To find the biaxial strain in the (001) plane at which FeNiB2 (Imma) had a volume per atom of 8.250 Å³, within 0.020 Å³, a series of SevenNet-l3i5 calculations was run in SevenNet 0.13.0. Only the settings 0, +1.5, +3 and +4.5 % were available for the runs.

The first value obtained, at 0 %, was 8.108 Å³. The value so far was too low. Since stretching a crystal usually gives it more volume, the next run used +1.5 %, which gave 8.255 Å³.

Since this fell within the tolerance, the search stopped after two runs. According to an interpolation between the runs, exactly 8.250 Å³ corresponded to about +1.45 %.